Among 12 crystals that contain germanium, one with a mean nearest-neighbour distance of 2.744 Å, within 0.030 Å, is sought. Candidates are calculated one at a time with PBEsol in VASP 6.6.1. The candidates and their known mean atomic mass are these:

| candidate | mean atomic mass (u) |
|---|---|
| ZrTi3Si2Ge2 (Pm) | 54.53 |
| NbCrGe (P3m1) | 72.51 |
| Ge3C (R3m) | 57.48 |
| VGeH (P-6m2) | 41.53 |
| KLi3GeO4 (P-1) | 21.84 |
| CaNiGeH (P4/nmm) | 43.10 |
| HfSi4GeN8 (P1) | 33.97 |
| GeSn5 (P3m1) | 111.03 |
| SiGeSn2O8 (Imm2) | 38.84 |
| TaVSiGe (Pmm2) | 83.15 |
| Ge3C (P-3m1) | 57.48 |
| Si14GePb (P-42m) | 42.06 |

Among crystals that contain germanium, a higher mean atomic mass has mostly come with a larger mean nearest-neighbour distance in earlier results, which guides the selection.

The first candidate is HfSi4GeN8, with a mean nearest-neighbour distance of 1.760 Å.

This result is too low, so a crystal with a higher mean atomic mass is taken next: GeSn5, with a mean atomic mass of 111.03 u. It gives 2.738 Å.

This crystal is therefore the one sought, found after two runs.